Adjusting the biaxial strain in the (0001) plane to reach a target minimum direct gap in GaAlN2 (P3m1)

For GaAlN2 (P3m1), we want to find the biaxial strain in the (0001) plane at which the minimum direct gap comes to 2.61 eV, within 0.02 eV. We answer this with calculations using PBEsol+D3(BJ) in GPAW. The crystal structures used here were relaxed beforehand with a different method, PBEsol. Before we look for an answer, keep in mind that calculations can only be run at a fixed set of settings, namely -2, -1, 0, +1 and +2 %.

As a starting point we choose 0 %, and the calculation gives 2.86 eV. The result is higher than we want, but one run cannot tell us the direction to take. We therefore make a second run at −1 %, which gives 2.90 eV. Moving that way took us further from the target. We therefore go to the other side, to +2 %. The result is 2.61 eV. Because this is within the tolerance, the search is finished after three runs.